Target: a minimum direct gap of 7.92 eV ± 0.03 eV for BN (wurtzite). Parameter varied: biaxial strain in the plane normal to [001]. Method: PBEsol, the unnamed code. No setting other than 0, +0.6, +1.2, +1.8, +2.4 and +3 % can be used in the runs.

At 0 % the first result is 8.21 eV. The first run used an end setting of the range and its result was too high, so only settings on one side remain. The next is +1.8 %, which gives 7.93 eV. The value is within the tolerance, which ends the search after two runs.